Among 10 crystals of space group R3m, we calculate the bulk modulus of one candidate at a time with PET-OMat-S in UPET, looking for one within 5.00 GPa of 168.67 GPa.

We can start from earlier results, which give the following values of volume per atom for the candidates.

```
candidate,volume per atom (Å³)
Sc3HfCu8,15.0
Al5NiRu,14.7
ZnCdTe2,32.9
ZrHfN2,15.1
LuFeNiO4,12.3
ZrWSiN,14.5
AlHgSbS,28.7
TiVWC2,11.2
Al7As3P4,22.0
HfSi3Ge2C2,15.2
```

The choice is guided by a pattern seen earlier in crystals of space group R3m. Those whose volume per atom is larger mostly have a lower bulk modulus.

HfSi3Ge2C2 goes first, and its bulk modulus comes out at 117.34 GPa.

Since the value falls short, we look for a smaller volume per atom and choose TiVWC2, with 11.2 Å³. Its result is 238.98 GPa.

On a straight line through the last two results, the target falls at a volume per atom of about 13.5 Å³. So we try ZrWSiN, the closest one left at 14.5 Å³, and get 167.20 GPa.

This is the crystal we were looking for.